The goal is a Fermi velocity of 5.19 ×10⁵ m/s for ZrMoC2 (R-3m), within 0.01 ×10⁵ m/s, by adjusting the strain along [0001] under uniaxial stress. The runs below were done with LAK in VASP 6.6.1. All structures used here come from an earlier relaxation with PBE. Of all the settings one might want, only -3.6, -2.4, -1.2 and 0 % can actually be computed.

The first calculation is at 0 % and yields 5.35 ×10⁵ m/s.

At an end of the range, the first value was too high. There is nothing further out to try, so the search steps inward to -2.4 %, where the value is 5.19 ×10⁵ m/s. This result is close enough to 5.19 ×10⁵ m/s, and the search ends after two runs.